The question is at which biaxial strain in the (100) plane the density of Mg4Pb4SeS7 (Cm) reaches 4.799 g/cm³, within 0.005 g/cm³. We answer it with PBEsol calculations in VASP. The settings we can actually compute are -1, -0.5, 0, +0.5 and +1 %, and no others.

Run one, at 0 %: 4.749 g/cm³.
So far the result is too low. The physics helps here: stretching a crystal usually lowers its density. Following that, we run -1 % and obtain 4.797 g/cm³.
That lands within the tolerance around the target 4.799 g/cm³, and we stop.